Which of 12 crystals that contain selenium has a minimum direct gap of 0.99 eV, within 0.02 eV? To answer this, PBE+D3(BJ) calculations in GPAW 26.7.0 were run for one candidate at a time. The crystal structures had been relaxed with PBEsol before these calculations.

Known values of the mean atomic mass for the candidates were as follows.

```
candidate    structure  mean atomic mass (u)
MgZnCd2Se4          Cm                 78.80
Zn2CdSe2S         P3m1                 72.20
CdSe          wurtzite                 95.69
MgZn2CdSe4        Amm2                 72.92
Mg2Cd2TeSe3       P3m1                 79.74
ZnGa2Se4           I-4                 74.39
BeCdSeS            R3m                 58.11
Zn3SeS2           P3m1                 56.54
SiSe2               C2                 62.01
Mg2Zn3CdSe6       P3m1                 69.25
Na6AsPSe4S4         P1                 43.00
Bi3Se4Br          C2/m                127.84
```

Among crystals that contain selenium, a higher mean atomic mass had mostly gone with a smaller minimum direct gap in earlier results. The search used this as a guide, within crystals that contain selenium only.

First, ZnGa2Se4 was calculated. Its minimum direct gap came out as 1.58 eV.

Since the value exceeded the target, CdSe was chosen for its higher mean atomic mass of 95.69 u. Its result was 0.65 eV.

A straight line through the last two results put the target at a mean atomic mass of about 87.90 u. Of the remaining candidates, Mg2Cd2TeSe3 came nearest (79.74 u) and gave 1.00 eV.

This was the crystal sought, and the search for 0.99 eV ended after three runs.